At which biaxial strain in the (0001) plane does the maximum zone-centre phonon frequency without LO shift of InAlN2 (P3m1) reach 729.20 cm⁻¹, to within 2.00 cm⁻¹? Calculations with LDA in VASP are used to find out. Runs are possible at -1.5, -0.75, 0, +0.75 and +1.5 % and at no other settings.

At 0 %, the starting point, the result is 722.76 cm⁻¹. That is too low, and one run does not show which way to go, so a second run is made at +0.75 %. It gives 715.09 cm⁻¹. The last two points, joined by a straight line, reach the target at about −0.63 %. The closest available setting, −0.75 %, gives 730.05 cm⁻¹. That is close enough to the target to count, and the search ends here.